### A target elastic constant C11 among crystals of three elements

Which of 17 crystals of three elements has an elastic constant C11 of 374 GPa, within 20 GPa? We calculate the elastic constant C11 for one candidate at a time, using MACE-MPA-0 in MACE 0.3.16. We start from values found in earlier calculations. The following table gives the mean nearest-neighbour distance for each candidate.

```
candidate     structure  mean nearest-neighbour distance (Å)
NiRhRu2            P3m1                                 2.60
CoCu3Pt2           P3m1                                 2.58
MnCo6Pt          P4/mmm                                 2.52
Ta5Nb5N12          P321                                 2.14
Mg2PCl              R3m                                 2.46
NiCu2Ag            P4mm                                 2.56
Cs2WCl6           Fm-3m                                 2.71
KBiO3               R-3                                 2.26
NbVN2              P321                                 2.00
Ag3I2Br           P-3m1                                 3.02
NbCr3N4          P4/mmm                                 2.04
Cd5TeSe4          I-4m2                                 2.72
Ti2Al3C4       P6_3/mmc                                 2.04
CoNiSi     half-Heusler                                 2.34
TiNb4N5          I4/mmm                                 2.15
BaZrS3             P3m1                                 2.69
Al6AsP5            P3m1                                 2.38
```

We can make use of earlier results for crystals of three elements. In those, the mean nearest-neighbour distance and the elastic constant C11 mostly move in opposite directions, so a larger mean nearest-neighbour distance points to a lower elastic constant C11.

The first candidate is NbCr3N4, which gives 271 GPa. We are below the target, so the next crystal should have a smaller mean nearest-neighbour distance. NbVN2 fits, with 2.00 Å, and gives 381 GPa. That is close enough to 374 GPa, and the search ends with this crystal.